Finding the right biaxial strain in the (0001) plane for a chosen in-plane stress in ZrHfTiN3 (P-6m2)

We look for the biaxial strain in the (0001) plane that gives ZrHfTiN3 (P-6m2) an in-plane stress of 2.928 GPa, within 0.500 GPa. Each run is a PET-OMAD-S calculation in UPET 0.3.1. Runs were possible at a fixed set of settings only. These were -1, -0.5, +0.5 and +1 %.

The search begins at −1 %, with a result of −5.615 GPa.
It is known that more stretching needs more tensile stress. With the value too low, the search turns to +0.5 %. The result there is 2.700 GPa.
That is within the tolerance, and the search ends.